At which pressure does the change in volume per atom of TiCrP (P-62m) reach −2.9 %, within 0.4 %? Calculations with PBEsol in VASP answer this. The available settings are 5, 10, 15 and 20 GPa. No others can be used.

First, a run at 10 GPa. It gives −4.1 %.
This value is too low. With only one run, the direction is open. A second run at 20 GPa gives −7.4 %.
A linear estimate from the last two runs points to about 6.4 GPa. We run the closest setting, 5 GPa, and get −2.1 %.
The search stops here with no match. The results for 5 GPa and 10 GPa enclose the target of −2.9 %, but neither is close enough. Of the two, 5 GPa is closer, with −2.1 %. A linear estimate puts the target at about 7.0 GPa.

Each run is listed in the table below, in sequence.

| pressure (GPa) | change in volume (%) |
|---|---|
| 10 | −4.1 |
| 20 | −7.4 |
| 5 | −2.1 |